Which of 8 films that contain cadmium has a band gap of 1.56 eV, within 0.06 eV? We calculated the band gap one candidate at a time with PBEsol in the unnamed code. Earlier calculations provide the mean nearest-neighbour distance for the candidates, as summarised in the table.

| candidate | crystal structure | film | mean nearest-neighbour distance (Å) |
|---|---|---|---|
| CdF2(110) | fluorite | 9.5 Å | 2.287 |
| Mg2CdSe3(010) | Cc | 12.7 Å | 2.548 |
| ZnCdHg4Se6(010) | Cm | 6.4 Å | 2.536 |
| CdAg2SiS4(100) | I-42m | 11.0 Å | 2.244 |
| CdSn4Se5(100) | I4/m | 4.7 Å | 2.745 |
| Cd5SeS4(11-20) | R3m | 6.2 Å | 2.482 |
| Mg2CdSeS2(010) | Cmc2_1 | 10.7 Å | 2.434 |
| CdHgTeSe(11-20) | R3m | 6.7 Å | 2.645 |

Among films that contain cadmium, a larger mean nearest-neighbour distance has mostly gone with a smaller band gap in earlier results, and this guides which candidate to try.

The search began with ZnCdHg4Se6(010), with a result of 0.99 eV. This is too low, so we turned to a crystal with a smaller mean nearest-neighbour distance: Mg2CdSeS2(010), whose mean nearest-neighbour distance is 2.434 Å, gives 2.35 eV. The last two results, taken on a straight line, call for a mean nearest-neighbour distance near 2.493 Å, and the best match remaining, Cd5SeS4(11-20) with 2.482 Å, gives 1.69 eV. Taken together, the results so far and the rule guiding the search place the wanted crystal at a mean nearest-neighbour distance between 2.482 Å and 2.536 Å, but none of the remaining untried candidates falls in that range. The closest result was that of Cd5SeS4(11-20), at 1.69 eV, so the search ends here after three runs without a match.